**The longitudinal speed of sound of crystals that contain tantalum: finding a suitable crystal**

The problem is to find which of 12 crystals that contain tantalum has a longitudinal speed of sound of 4.65 km/s, within 0.06 km/s. The longitudinal speed of sound is calculated with PET-OMat-S in UPET 0.3.1, for one candidate at a time.

For all candidates, the mean atomic mass is known in advance. The values are as follows.

\begin{tabular}{lrr}
\hline
candidate & structure & mean atomic mass (u) \\
\hline
Zr2Ta2VN5 & P-6m2 & 66.53 \\
TaNiGe & P6\_3mc & 104.09 \\
TaVRh2 & P4/mmm & 109.43 \\
TaMoN & P3m1 & 96.97 \\
Ta2W3CN4 & P-6m2 & 98.15 \\
TaIr & P4/mmm & 186.58 \\
Ta2NbWO8 & C2/m & 63.89 \\
HfTaW2Si4 & Pm & 104.93 \\
Ta3W4Mo & Pm & 171.77 \\
TiTaMo2 & P4/mmm & 105.18 \\
TaGaSi & P3\_212 & 92.92 \\
Zr2TaGe6 & C222 & 88.80 \\
\hline
\end{tabular}

For crystals that contain tantalum, earlier results indicate that the longitudinal speed of sound is mostly lower where the mean atomic mass is higher. The choice of candidate is guided accordingly. The search starts at HfTaW2Si4, whose calculated longitudinal speed of sound is 5.32 km/s. The value lies above the target, which points to a crystal with a higher mean atomic mass. For TaVRh2, with 109.43 u, the result is 5.26 km/s. Too high a value calls for a higher mean atomic mass. The next candidate is Ta3W4Mo, at 171.77 u, and it yields 4.67 km/s. This crystal is therefore the one sought, and the search ends here.